# Picking out one of the crystals of space group P3m1 by its formation energy

Among 15 crystals of space group P3m1, I'm looking for one whose formation energy comes to -0.70 eV/atom, within 0.09 eV/atom. Method: PBE in SIESTA, one candidate per run.

For reference, the mean atomic mass of each candidate, known beforehand:

| candidate | mean atomic mass (u) |
|---|---|
| NbWC | 96 |
| AlWN2 | 60 |
| HfSiSnC | 84 |
| CuAg2Ir3 | 143 |
| Si2Sn | 58 |
| Mg2Zn4SeS5 | 46 |
| CoPd3Te2S2 | 87 |
| AlGaIn2As4 | 78 |
| Ti2Mo2CN3 | 43 |
| AlCu7Ag8 | 83 |
| ZrHfNbN3 | 67 |
| Al2Ga4AsN5 | 40 |
| ScGa2InO6 | 40 |
| CaZnO2 | 34 |
| SiGe3 | 61 |

The choice leans on earlier results for crystals of space group P3m1, where a higher mean atomic mass has mostly meant a higher formation energy. I started with NbWC, which gives a formation energy of -0.34 eV/atom. That's too high, so next is a crystal with a lower mean atomic mass: HfSiSnC, at 84 u. It gives 0.56 eV/atom. With HfSiSnC, the result moved off target despite its mean atomic mass. The search goes on. Since the result exceeds the target, the next candidate has a lower mean atomic mass. We take Ti2Mo2CN3 (43 u) and find -0.89 eV/atom. The last two results, joined by a straight line, point to a mean atomic mass of about 48 u. Among the candidates left, Mg2Zn4SeS5 is nearest, with 46 u, and gives -1.05 eV/atom. Against the rule of thumb, Mg2Zn4SeS5 moved away from the target. Mean atomic mass is a guide, not the whole story. The next candidate, AlWN2, was chosen for its higher mean atomic mass of 60 u, because the previous value was too low. It gave -0.76 eV/atom. That is the one. Finished after five runs.